A worked search: matching a target minimum direct gap among crystals that contain gallium

Which of 8 crystals that contain gallium has a minimum direct gap of 4.4 eV, within 0.1 eV? We calculate the minimum direct gap with r2SCAN in VASP 6.6.1, one candidate at a time. Before these calculations, the crystal structures had been relaxed with a different method, PBE.

We already have the mean atomic mass for all the candidates, as listed here.

```
candidate     structure  mean atomic mass (u)
AlGaO3               Cm                  28.9
Ga4Tl4TeSe6S       Amm2                 108.1
AlGaSe3             R32                  66.7
Al5GaAs6             Cm                  54.5
AlGaInN3             Cm                  42.3
LaGaO3           I4/mcm                  51.3
GaAl3N4            R-3m                  25.8
GaIn3P4           P-43m                  67.3
```

Among crystals that contain gallium, earlier results show that the minimum direct gap is mostly smaller when the mean atomic mass is higher. This guides our choice of candidate. We start with Ga4Tl4TeSe6S. The calculation gives 0.9 eV. Since the value falls short, we look for a lower mean atomic mass. LaGaO3 has 51.3 u, and its result is 4.1 eV. If the mean atomic mass and the result were linked by a straight line, the target would sit at about 46.0 u. We choose AlGaInN3, whose mean atomic mass of 42.3 u is closest, and get 1.6 eV. With AlGaInN3, the search moved away from the target despite the rule of thumb. The mean atomic mass does not decide everything, and we continue. We are below the target, so we go to GaAl3N4, whose mean atomic mass of 25.8 u is lower. This gives 4.3 eV. This is within the tolerance of the target, so this crystal is the one we were looking for.